# The pressure at which Ba3Ti2SnO9 (P4/mmm) reaches the wanted volume per atom

For Ba3Ti2SnO9 (P4/mmm), we want a volume per atom of 12.42 Å³ (within 0.06 Å³) and ask which pressure gives it. Calculations with PBE in the unnamed plane-wave code were used to find out. Only the settings 0, 4, 8 and 16 GPa were possible for the runs.

We started at 0 GPa and got 13.51 Å³. Our current value is too high. From physics we expect that pressure lowers the volume per atom. Following that, we chose 8 GPa, and it gave 12.89 Å³.

Following a straight line through the two latest points, the target should be at roughly 14.1 GPa. At 16 GPa, the closest setting available, we get 12.40 Å³. This meets the target of 12.42 Å³ within the tolerance, which ends the search.